### Search for the pressure that gives Si8Ge3C5 (Pm) the wanted lattice parameter b

At which pressure does the lattice parameter b of Si8Ge3C5 (Pm) reach 2.8005 Å, within 0.0100 Å? This was determined with SevenNet-l3i5 calculations in SevenNet 0.13.0. Only the settings 0, 5, 10 and 20 GPa were accessible in the calculations.

Starting at 0 GPa, the calculation yields 3.0292 Å.

Given that pressure usually shortens the lattice parameters, and that the value so far is too high, the next setting is 10 GPa. It gives 2.9022 Å.

A linear estimate from the last two points puts the target near 18.0 GPa, so the next run is at 20 GPa, the closest available setting. It yields 2.7987 Å.

Since this is within the tolerance, no further runs are needed, and the search is complete after three runs.